Finding the pressure at which YAlN2 (P3m1) reaches a set lattice parameter c

Target for YAlN2 (P3m1): a lattice parameter c of 5.4145 Å, within 0.0030 Å. I vary the pressure and calculate each setting with PET-OMAD-S in UPET 0.3.1. The settings available to me are 0, 1.5, 3 and 6 GPa, and no others.

Starting point: 0 GPa, giving 5.4353 Å. The value so far is too high. Since pressure usually shortens the lattice parameters, I moved to 3 GPa, which gives 5.4066 Å. From a straight line through the last two runs the target should lie at about 2.2 GPa. At 1.5 GPa, the closest I can use, I get 5.4219 Å. Between 1.5 GPa and 3 GPa there is no further setting to try. Their results bracket 5.4145 Å, but neither falls within the tolerance. I note 1.5 GPa as the closest, with 5.4219 Å, and a linear estimate of about 2.2 GPa for where 5.4145 Å would be reached.